## Tuning the minimum direct gap of TiO2 (Fd-3m) by biaxial strain in the (001) plane

Runs with rSCAN in Quantum ESPRESSO 7.5 search for the biaxial strain in the (001) plane that brings the minimum direct gap of TiO2 (Fd-3m) to 3.95 eV, within 0.01 eV. Geometries were taken from LDA relaxations done before these calculations. At 0, +0.75, +1.5 and +2.25 % a run is possible, and at no other setting.

A first calculation at 0 % returns 3.99 eV.

Already at an end of the range, the first run gave a value that is too high. That leaves settings on one side only. Next is +0.75 %, which gives 3.95 eV.

Close enough to 3.95 eV. The search stops after two runs.